Task: find the pressure at which the density of Li2NbAgO4 (P-6m2) reaches 5.04 g/cm³, within 0.03 g/cm³. Calculations with PBEsol in VASP 6.6.1 answer this. Runs are possible only at 0, 4, 8 and 12 GPa.

Starting at 0 GPa yields 4.54 g/cm³.
So far the result is too low, and pressure raises the density. That points to 8 GPa, which gives 5.03 g/cm³.
Here the search ends, since the result is within the tolerance.